### Setting the density of states near the Fermi level of TiNi4W (C2/m) through control of thickness of a film with (100) faces

At which thickness of a film with (100) faces the density of states near the Fermi level of TiNi4W (C2/m) reaches 1.3 states/eV per atom, within 0.1 states/eV per atom, is determined below by a series of PBEsol calculations in Quantum ESPRESSO 7.5. The available runs are restricted to the settings 3.9, 7.7, 11.6 and 15.4 Å.

Starting at 7.7 Å, the calculation returns 1.1 states/eV per atom. This is below the target, and a single run does not show in which direction to move. A second run is therefore made at 3.9 Å. It gives 1.4 states/eV per atom. This meets the target within the tolerance, and the search is concluded.